Among 11 crystals that contain oxygen, one is sought whose band gap is 3.47 eV, within 0.10 eV. Each candidate is calculated in turn, using PBEsol+D3 in SIESTA. These calculations start from structures relaxed with r2SCAN. The table below lists the mean atomic mass of each candidate. These values are already known.

| candidate | structure | mean atomic mass (u) |
|---|---|---|
| RbSn2P3O12 | R-3 | 33.77 |
| GaInCdO4 | R3m | 51.56 |
| RbSn2As3O12 | R-3 | 41.09 |
| MgZnCd2O4 | Amm2 | 47.31 |
| MgZn2CdO4 | Pm | 41.43 |
| SrPbO3 | P6_3mc | 68.56 |
| AlInO3 | R3c | 37.96 |
| CdSnO2 | Pmn2_1 | 65.78 |
| Al3InO6 | R3 | 29.18 |
| KBrO3 | R3m | 33.40 |
| ZnCdO2 | P3m1 | 52.45 |

Earlier work on crystals that contain oxygen gives a rule. A higher mean atomic mass mostly means a smaller band gap. The search follows this rule. AlInO3 is the first candidate. Its band gap is 2.39 eV. This falls short of the target. The next crystal, Al3InO6, has a lower mean atomic mass of 29.18 u. Its result is 3.67 eV. By a linear estimate, the target needs a mean atomic mass of about 30.55 u. Among the remaining crystals, KBrO3 is closest (33.40 u). It gives 3.66 eV. Since this is too high, RbSn2P3O12 is chosen next. Its mean atomic mass, 33.77 u, is higher. It gives 3.52 eV. So this crystal meets the target of 3.47 eV. The search stops.